We search 11 films that contain oxygen for a band gap of 2.48 eV, within 0.10 eV. The calculations use PBE in VASP 6.6.1. One candidate is done at a time.

The table lists the mean nearest-neighbour distance of each candidate. The values come from earlier calculations.

| candidate | crystal structure | film | mean nearest-neighbour distance (Å) |
|---|---|---|---|
| MgCu2O3(100) | Pmmn | 6.1 Å | 1.90 |
| TiGe2O6(001) | C2 | 17.6 Å | 1.77 |
| InAgO2(10-10) | R-3m | 5.8 Å | 2.05 |
| ZnAg2SnO4(010) | C2/m | 6.4 Å | 2.03 |
| Al2O3(11-20) | R-3 | 7.3 Å | 1.81 |
| HfTiO4(100) | I-4m2 | 7.8 Å | 1.91 |
| Cd2SiO4(010) | Pbam | 14.6 Å | 1.94 |
| TiO2(001) | Pbcn | 9.9 Å | 1.84 |
| BaSrCuO3(100) | C2/m | 6.5 Å | 2.19 |
| Sr2SO(11-20) | R-3m | 7.9 Å | 2.50 |
| Ta2Se2O3(010) | – | 13 Å, Se at the surface | 2.12 |

The choice rests on earlier results for films that contain oxygen. In these, the band gap mostly falls as the mean nearest-neighbour distance rises.

1. Start with ZnAg2SnO4(010). Result: 0.46 eV.
2. The result is below the target. So the next pick is TiGe2O6(001), with a smaller mean nearest-neighbour distance of 1.77 Å. It gives 3.90 eV.
3. The last two results define a straight line. It meets the target near a mean nearest-neighbour distance of 1.88 Å. Closest left: MgCu2O3(100), at 1.90 Å, giving 0.00 eV.
4. A straight line through the last two results puts the target at a mean nearest-neighbour distance of about 1.82 Å. Of the candidates left, Al2O3(11-20) comes nearest, at 1.81 Å. It gives 3.53 eV.
5. By a linear estimate the target lies at a mean nearest-neighbour distance near 1.84 Å. Among those left, TiO2(001) is closest (1.84 Å). Its result: 2.53 eV.

This meets the target: TiO2(001), with 2.53 eV. It took five runs.